Here's the question. At what strain along [010] under uniaxial stress does the band gap of Cd4TeSe2S (Cm) reach 0.31 eV, within 0.01 eV? We answer it with PBE calculations in GPAW. The choices are -3, -2, -1 and 0 %. Those are the only settings we can run.

First run: −1 %. Result: 0.36 eV.

We're above the target. Which way to move? One run can't say. So we try 0 %, and get 0.41 eV.

Put a straight line through those two points. The target sits at roughly −2.0 %. We run −2 %, the nearest setting, and get 0.31 eV.

That is close enough to 0.31 eV. The search is done after three runs.